The task: find the biaxial strain in the (100) plane at which ThRh2Si2 (I4/mmm) has a volume per atom of 17.23 Å³, to within 0.03 Å³. We compute with PET-OMat-S in UPET 0.3.1. The set of possible settings consists of -1.2, 0, +1.2 and +2.4 % and nothing in between.

The search begins at +2.4 %, which gives 17.69 Å³.
The current result is too high. We use the fact that stretching a crystal usually gives it more volume and choose 0 % as the next setting. This run gives 17.24 Å³.
This matches the target 17.23 Å³ within the tolerance, so no further run is needed. The search uses two runs.